Share of Pb replaced by Sn needed for a target entropy at 298 K in LaPb3 (Cu3Au type)

Goal: find the share of Pb replaced by Sn at which LaPb3 (Cu3Au type) has an entropy at 298 K of 50.9 J/(K·mol of atoms), within 0.4 J/(K·mol of atoms). We use PBEsol calculations in VASP. Values are available at 0, 33.3, 66.7 and 100 %. Other settings have no entries.

First run: at 100 %, 47.7 J/(K·mol of atoms).

The first result, from an end setting, was too low. Settings on one side are all that is left. We try 66.7 % next. The result is 49.9 J/(K·mol of atoms).

The last step helped, but not enough. Next is 33.3 %. It gives 52.0 J/(K·mol of atoms).

No setting meets the target. 33.3 % and 66.7 % are neighbours, and the target of 50.9 J/(K·mol of atoms) lies between their results. Neither result is within the tolerance. The closest is 66.7 %, with 49.9 J/(K·mol of atoms). A straight line between the two results reaches 50.9 J/(K·mol of atoms) at about 51 %.